The volume per atom of Al2O3 (R3m) is to be brought to 9.062 Å³, within 0.010 Å³, by a suitable choice of strain along [0001] under uniaxial stress. The calculations use PBEsol in Quantum ESPRESSO 7.5. Calculations can be run only at the settings -2.4, -1.2, 0, +1.2 and +2.4 %, so the answer has to be taken from among these values.

Starting at -1.2 %, the calculation gives 8.989 Å³.

It is known that stretching a crystal usually gives it more volume. As the value obtained so far is too low, the search moves to 0 %, and the result there is 9.060 Å³.

This is within the tolerance of the target, so the search ends after two runs.